We looked for the biaxial strain in the (110) plane at which CoSi2 (fluorite) has a product of resistivity and mean free path of 9.370 ×10⁻¹⁶ Ω m², to within 0.010 ×10⁻¹⁶ Ω m², using r2SCAN+rVV10 in the unnamed plane-wave code. Runs were only possible at 0, +1, +2 and +3 %.

The first run, at 0 %, gave 9.313 ×10⁻¹⁶ Ω m². After the first run at the end of the range gave too low a value, the only settings left were on one side of it. We ran +1 % next. The result was 9.364 ×10⁻¹⁶ Ω m². It lay within the tolerance, and the search stopped there.